This section looks for the biaxial strain in the (001) plane that gives MnGaCu2Se4 (I-4) a volume per atom of 22.666 Å³, within 0.020 Å³. All runs use PBE in VASP 6.6.1. Calculations are available only at -1.6, -0.8, 0, +0.8 and +1.6 %.

The search starts at 0 %. The result is 22.541 Å³. A result that is too low calls for a change of setting. The change is chosen because stretching a crystal usually gives it more volume. +0.8 % is taken next. It yields 22.661 Å³. The target of 22.666 Å³ is reached within the tolerance. The search ends after two runs.